**Search over biaxial strain in the (0001) plane for a target minimum direct gap in MoSeS (P-6m2)**

The question addressed here is what biaxial strain in the (0001) plane gives MoSeS (P-6m2) a minimum direct gap of 1.293 eV, within 0.020 eV. It is answered by a sequence of LDA calculations in VASP. Calculations are available only at the following settings: -2.25, -1.5, -0.75 and 0 %.

A first calculation at 0 % returns 0.974 eV.
At the extreme setting used first, the value was too low. This leaves only the settings on one side to be tried. The run at -0.75 % gives 1.072 eV.
The straight line defined by the last two runs meets the target at approximately -2.44 %. The next run is therefore made at -2.25 %, the nearest available setting, giving 1.284 eV.
The result is within the tolerance, so no further run is needed. In total, three runs were made.